At which isotropic strain does the shortest interatomic distance of TiB2 (P6/mmm) come to 1.721 Å, within 0.002 Å? We answer this with calculations using PBE in the unnamed code. Only the settings -3, -2, -1.5, -1, 0, +0.5, +1, +1.5, +2, +2.5 and +3 % were available for the calculations.

Our first run is at 0 %, and it comes out at 1.751 Å. The value so far is too high. Since stretching the lattice lengthens the bonds, the next setting should lie on the side that corrects this, so we try -3 %, which gives 1.698 Å. The straight line through the last two points meets the target at roughly -1.70 %. At -1.5 %, the closest available setting, the result is 1.724 Å. Since the results at -3 % and -1.5 % bracket the target, the next run is at -2 %, in between. The result is 1.716 Å. Between the neighbouring settings -2 % and -1.5 %, the result passes from one side of 1.721 Å to the other, yet neither value is within the tolerance. We therefore keep -1.5 %, which gives 1.724 Å. A straight line through the two results suggests that the target would be met at about -1.69 %.

For reference, every run from this section is collected in the following table, in the order it was carried out.

| strain (%) | shortest distance (Å) |
|---|---|
| 0 | 1.751 |
| -3 | 1.698 |
| -1.5 | 1.724 |
| -2 | 1.716 |